We calculate the lattice parameter a of ZrTi5 (P-6m2) with PBEsol in VASP 6.6.1 at several values of the pressure, and stop when it reaches 2.895 Å within 0.007 Å. At present the workflow accepts just the settings 0, 5, 10 and 20 GPa.

We start at 0 GPa and get 2.940 Å. The last run leaves the value too high. It is known that pressure usually shortens the lattice parameters. Accordingly, the next run takes 10 GPa, giving 2.862 Å. The last two runs define a straight line that meets the target at roughly 5.8 GPa. We take 5 GPa, the nearest available setting, and obtain 2.898 Å. This falls within the tolerance, which completes the search in three runs.